Tuning the in-plane stress of Zr3TiO8 (I-42m) by biaxial strain in the (001) plane

The question is: what biaxial strain in the (001) plane brings the in-plane stress of Zr3TiO8 (I-42m) to 3.65 GPa, to within 0.70 GPa? The calculations use MACE-MPA-0 in MACE 0.3.16. The available settings are -1.5, -0.75, +0.75 and +1.5 %. Values between them cannot be run.

We start at -1.5 %. The result is -6.99 GPa.

The next run uses -0.75 % and gives -3.45 GPa. This choice follows from two facts: the value so far is too low, and more stretching needs more tensile stress.

The linear estimate from the last two runs is about +0.75 %. At +0.75 %, the nearest available setting, the result is 3.36 GPa.

This meets the target: at +0.75 %, the result is 3.36 GPa.

The table below lists all runs described above, in the order in which they were made.

```
strain (%)  in-plane stress (GPa)
-1.5                        -6.99
-0.75                       -3.45
0.75                         3.36
```